The question taken up next concerns HfC (zinc blende): which pressure gives it a mean nearest-neighbour distance of 2.121 Å, to within 0.002 Å? It is settled by calculations with PET-MAD-S 1.6+D3(BJ) in UPET. Calculations are available at 0, 4, 8 and 12 GPa and at no other settings.

A first calculation is made at 0 GPa and returns 2.169 Å. The value so far is too high. Since pressure usually brings the atoms closer together, the next setting is 8 GPa, which gives 2.135 Å.

Drawing a straight line through the two latest points, one expects the target at roughly 11.3 GPa. At 12 GPa, the nearest setting available, the calculation gives 2.121 Å. Here the result agrees with the target of 2.121 Å to within the tolerance, and the search closes after three runs.

In the table below, the runs are listed once more, in the order in which they were performed.

| pressure (GPa) | mean nearest-neighbour distance (Å) |
|---|---|
| 0 | 2.169 |
| 8 | 2.135 |
| 12 | 2.121 |